**A prescribed mean nearest-neighbour distance for Al3Sb2N (P3m1) and the biaxial strain in the (0001) plane required to reach it**

The biaxial strain in the (0001) plane at which the mean nearest-neighbour distance of Al3Sb2N (P3m1) attains 2.2977 Å, to within 0.0010 Å, is to be determined. For this purpose, calculations are carried out with PBE using VASP. The settings open to calculation are restricted to -3.6, -2.4, -1.2 and 0 %.

A value of 2.2909 Å results from the first run, at -3.6 %. The value obtained so far is too low. Since stretching a crystal usually moves its atoms apart, the next run is made at -2.4 %, which gives 2.2952 Å.

A straight line through the last two runs reaches the target at about -1.7 %. The nearest available setting is -1.2 %, which gives 2.3012 Å. No setting meets the tolerance. The settings -2.4 % and -1.2 % are neighbours, and their results enclose the target of 2.2977 Å without either coming close enough. Of the two, -2.4 % comes closest, giving 2.2952 Å. Interpolating linearly between them, the target would be reached at about -1.9 %.